**A worked search: matching a target minimum direct gap among crystals that contain sodium**

The task is to pick, from 12 crystals that contain sodium, the one whose minimum direct gap is 6.63 eV within 0.20 eV. We work through the candidates one by one, using MS2 in VASP. The structures used here were relaxed beforehand with PBEsol, another method.

We already have the mean atomic mass for all the candidates, as listed here.

```json
[
  {"candidate": "Na2YTe2F", "structure": "Cmmm", "mean atomic mass (u)": 68.18},
  {"candidate": "NaTlO2", "structure": "R-3m", "mean atomic mass (u)": 64.84},
  {"candidate": "Na6S2ClO8F", "structure": "Fm-3m", "mean atomic mass (u)": 21.36},
  {"candidate": "K2Na3F5", "structure": "R-3m", "mean atomic mass (u)": 24.22},
  {"candidate": "NaIn2AgS4", "structure": "C2/m", "mean atomic mass (u)": 61.09},
  {"candidate": "Na3Li2F5", "structure": "R-3m", "mean atomic mass (u)": 17.78},
  {"candidate": "NaHO", "structure": "P2_1/m", "mean atomic mass (u)": 13.33},
  {"candidate": "NaH", "structure": "rock salt", "mean atomic mass (u)": 12.00},
  {"candidate": "Na6Se2ClO8F", "structure": "Fm-3m", "mean atomic mass (u)": 26.57},
  {"candidate": "Na2Ge2Br3Cl3", "structure": "P-4m2", "mean atomic mass (u)": 53.73},
  {"candidate": "NaF", "structure": "rock salt", "mean atomic mass (u)": 20.99},
  {"candidate": "NaTcO4", "structure": "I4_1/a", "mean atomic mass (u)": 30.66}
]
```

A useful pattern from earlier results: among crystals that contain sodium, a higher mean atomic mass mostly comes with a smaller minimum direct gap. We will use this as a guide.

Starting with NaIn2AgS4, we get a minimum direct gap of 1.47 eV. To bring the value up toward the target, we try Na3Li2F5, with a lower mean atomic mass of 17.78 u. The result is 7.31 eV. From a linear estimate through the last two points, the target lay near a mean atomic mass of 22.82 u. The nearest candidate left was K2Na3F5, with 24.22 u. Its result was 6.54 eV. This is within the tolerance of the target, so this crystal is the one we were looking for.